At which thickness of a film with (001) faces does the ionisation energy of TiO2 (Pnma) come to 6.576 eV, within 0.003 eV? This question is addressed by PBE calculations performed with the unnamed code. The settings considered here are limited to 4.5, 9, 13.6 and 18.1 Å.

The first calculation, at 4.5 Å, gives 6.343 eV.

Because the first run, performed at the limiting setting, fell short of the target, the search is confined to one side, and 13.6 Å is evaluated next, yielding 6.575 eV. This value meets the target within the tolerance, and no further calculations are required.